### Tuning the density of AlNi (CsCl type) by share of Al replaced by In

For AlNi (CsCl type), we need the share of Al replaced by In at which its density comes to 8.65 g/cm³ within 0.20 g/cm³. We find it with PBEsol runs in VASP 6.6.1. Runs can only be done at 0, 33.3, 66.7 and 100 %.

At 33.3 %, the first result is 7.40 g/cm³. Since the result falls short and a single run cannot show the direction, we probe 66.7 %. The result is 8.60 g/cm³. The target of 8.65 g/cm³ is thus met within the tolerance after two runs.